Finding the pressure that gives Al3BN4 (P3m1) a wanted minimum direct gap

We look for the pressure that brings the minimum direct gap of Al3BN4 (P3m1) to 4.80 eV, allowing a deviation of 0.02 eV. The runs are LDA calculations carried out in VASP 6.6.1. Here the available settings are 0, 2, 4 and 6 GPa, and results exist for no others.

At 0 GPa, the first run gives a value of 4.60 eV. We started at one end of the available settings, and the value there is too low. Only the settings on the opposite side can help, so the next run uses 2 GPa and yields 4.68 eV. Since the last step helped without reaching the target, we continue in the same direction to 4 GPa. The result is 4.75 eV. A straight line through the last two runs reaches the target at about 5.4 GPa. The nearest available setting is 6 GPa, which gives 4.83 eV. The search therefore stops without success. The results for 4 GPa and 6 GPa, two neighbouring settings, enclose 4.80 eV, but neither is within the tolerance. We report 6 GPa as the closest, with 4.83 eV, and note that a straight line between the two results reaches the target at about 5.2 GPa.